Goal: among 8 crystals that contain germanium, find one with a formation energy of -0.373 eV/atom (tolerance 0.020 eV/atom). Each candidate is calculated separately in VASP at the PBE level.

Listed here: volume per atom for every candidate, taken from earlier calculations.

<table>
<tr><th>candidate</th><th>volume per atom (Å³)</th></tr>
<tr><td>ZnGeO3 (R32)</td><td>10.2</td></tr>
<tr><td>Ge6TeSe2S3 (P4/mmm)</td><td>22.3</td></tr>
<tr><td>Co2Ni2Si3Ge (P1)</td><td>12.3</td></tr>
<tr><td>Tb2Ni6Ge5 (I4/mmm)</td><td>15.6</td></tr>
<tr><td>Ni2Ge3 (P-3m1)</td><td>15.1</td></tr>
<tr><td>Si14GeSn (P-42m)</td><td>21.4</td></tr>
<tr><td>HoCo6Ge6 (P6/mmm)</td><td>13.6</td></tr>
<tr><td>HfTi3Si2Ge2 (Fmmm)</td><td>16.2</td></tr>
</table>

Among crystals that contain germanium, a larger volume per atom mostly goes with a higher formation energy, according to earlier results. The choice follows this. Run 1 is ZnGeO3. Result: -1.492 eV/atom. The result lies below the target. The next candidate therefore has a larger volume per atom: Si14GeSn, at 21.4 Å³, which gives 0.043 eV/atom. Since the value is too high, a crystal with a smaller volume per atom is chosen next. This is HfTi3Si2Ge2, with 16.2 Å³, and it gives -0.455 eV/atom. Search ends without a match. From the results so far and the rule guiding the search, the wanted crystal should have a volume per atom between 16.2 Å³ and 21.4 Å³, but none of the untried candidates falls in that range. Closest result: HfTi3Si2Ge2, with -0.455 eV/atom. Total: three runs.